### Strain along [110] under uniaxial stress required for a given transverse strain of LiLaZn4Ge4 (P4mm)

Calculations with PET-OMAD-S in UPET 0.3.1 determine which strain along [110] under uniaxial stress brings the transverse strain of LiLaZn4Ge4 (P4mm) to 0.475 %, within 0.090 %. Runs are possible only at the following settings: -3, -1.5, +1.5 and +3 %.

At +1.5 %, the first calculation yields −0.420 %.

The current value is too low. Since a crystal that is stretched in one direction usually shrinks across it, the next run moves to −1.5 %, which gives 0.494 %.

The result matches 0.475 % within the tolerance. The search ends here.